Search among crystals that contain selenium for a target maximum atomic spin moment

It is to be determined which of 11 crystals that contain selenium reaches a maximum atomic spin moment of 1.19 μB, with a tolerance of 0.10 μB. The calculations are run one candidate at a time in CP2K 2026.2, with PBE. The calculations were done on structures that had previously been relaxed with rev-vdW-DF2.

For reference, density of states near the Fermi level is listed below for all candidates, taken from calculations made earlier.

| candidate | structure | DOS within 0.2 eV of the Fermi level (states/eV per atom) |
|---|---|---|
| FeReSe2S2 | P3m1 | 1.222 |
| VMoSe3S | P3m1 | 0.159 |
| ReSnSe4 | P3m1 | 0.494 |
| NbCrSe4 | P2/m | 0.390 |
| NbFeSe2S2 | P2/m | 0.628 |
| ReMoSeS3 | P3m1 | 0.480 |
| Cr2PtTe4Se2 | P3m1 | 0.408 |
| Ti2CrSe4S2 | P3m1 | 0.402 |
| ZrReSnSe6 | P3m1 | 0.365 |
| ZrPtMoSe6 | R3 | 0.861 |
| ReSnSe2S2 | P3m1 | 0.402 |

Among crystals that contain selenium, a higher density of states near the Fermi level has mostly been found together with a smaller maximum atomic spin moment in earlier results. The choice of the next candidate was guided by this.

For FeReSe2S2, the first candidate, a maximum atomic spin moment of 0.00 μB is calculated. Too low a value is found, so the search moves to a lower density of states near the Fermi level. For ZrPtMoSe6, with 0.861 states/eV per atom, 0.00 μB is obtained. Since the value is too low, a lower density of states near the Fermi level is looked for. NbFeSe2S2 (0.628 states/eV per atom) is chosen and gives 0.00 μB. The value lies below the target, and a candidate with a lower density of states near the Fermi level is taken: ZrReSnSe6 (0.365 states/eV per atom), which gives 1.09 μB. With this, the sought crystal is found, and no further candidates were calculated.